Using VASP with PBEsol+U, candidates among 13 crystals that contain silicon are calculated one by one until one has a band gap of 0.712 eV, within 0.100 eV. Earlier calculations give the volume per atom of each candidate:

\begin{tabular}{lrr}
\hline
candidate & structure & volume per atom (Å³) \\
\hline
TiSiO4 & I-4m2 & 10.258 \\
Li2ZnSiSe2S2 & C2 & 20.172 \\
Zn2SiSnO6 & R3 & 9.711 \\
ZnSiSbAs & I2\_12\_12\_1 & 24.091 \\
Si3GeO8 & P2/m & 8.288 \\
ZnAu2SiSe2S2 & C2 & 21.386 \\
Zn2SiGeP4 & I-4 & 19.098 \\
LuTiSi & P4/nmm & 18.884 \\
YTiSi & P4/nmm & 19.955 \\
HfSi2GeO8 & Immm & 9.449 \\
SiGeO4 & Cmmm & 8.713 \\
SiGeO4 & F-43m & 19.282 \\
ZrHfSi2O8 & Immm & 10.194 \\
\hline
\end{tabular}

Among crystals that contain silicon, a larger volume per atom mostly goes with a smaller band gap, according to earlier results. The choice follows this. Run 1 is Zn2SiSnO6. Result: 2.878 eV. Since the value is too high, a crystal with a larger volume per atom is chosen next. This is Zn2SiGeP4, with 19.098 Å³, and it gives 1.045 eV. A straight line through the last two results puts the target at a volume per atom of about 20.803 Å³. Nearest among those left is ZnAu2SiSe2S2 (21.386 Å³), which gives 0.686 eV. Match found. The search ends with this crystal.